Lattice parameter a of Rh5B4 (P6_3/mmc) as a function of pressure

Using GPAW with PBEsol, we search for the pressure that brings the lattice parameter a of Rh5B4 (P6_3/mmc) to 3.308 Å within 0.001 Å. Calculations are available only at 0, 2, 4 and 6 GPa.

The first run, at 0 GPa, gives 3.319 Å. The current value is too high, and pressure usually shortens the lattice parameters. The search therefore moves to 4 GPa, with 3.308 Å. This is within tolerance of the target, and no further runs are needed.